## Ge2Sn4Te3Se3 (P2/m): the pressure required for a prescribed lattice parameter a

For Ge2Sn4Te3Se3 (P2/m), we searched for the pressure yielding a lattice parameter a of 7.341 Å within 0.010 Å, with each run calculated at the r2SCAN level in VASP. Runs can be carried out only at 0, 2, 4 and 8 GPa, with no intermediate settings.

We began at 0 GPa, which yields 7.428 Å. It is known that pressure usually shortens the lattice parameters. As the value reached so far is too high, the search moves to the side this points to, where 4 GPa gives 7.257 Å.

The linear estimate based on the last two runs is about 2.0 GPa, and the closest setting that can be used, 2 GPa, gives 7.336 Å. The result lies close enough to 7.341 Å to fall within the tolerance, and no further runs are needed.